Searching crystals that contain iridium for a target formation energy

Which of the 12 crystals that contain iridium has a formation energy of -1.725 eV/atom, within 0.070 eV/atom? To answer this, candidates were calculated one after another with PBE in SIESTA.

The mean atomic mass of every candidate is known in advance and is given in the following table.

```
candidate,mean atomic mass (u)
CaIrO3 (Cmcm),56.1
Hf2Pt3Ir3B2 (P4mm),154.1
Al2Cu3Ir3 (R-3m),102.7
Pd2Ir2SiGe (P3m1),116.3
NiIr2Mo2Si4 (P3m1),83.0
SrCaIr2O6 (Amm2),60.8
FeNiPtIr (P2/m),125.5
MgIr2Sn (Heusler),131.9
NiIrSi2 (Pmm2),76.8
IrTeS (Cm),117.3
PdPt2IrSi4 (Pm),100.1
Ni2Ir3Ru (P3m1),132.5
```

The selection relied on a trend seen in earlier results for crystals that contain iridium, in which a higher mean atomic mass usually accompanies a higher formation energy.

The search started with Ni2Ir3Ru, yielding 0.047 eV/atom. The result lies above the target. The next candidate, CaIrO3, has a lower mean atomic mass (56.1 u) and gave -1.753 eV/atom. As the value lies within the tolerance, this is the crystal sought, found after two runs.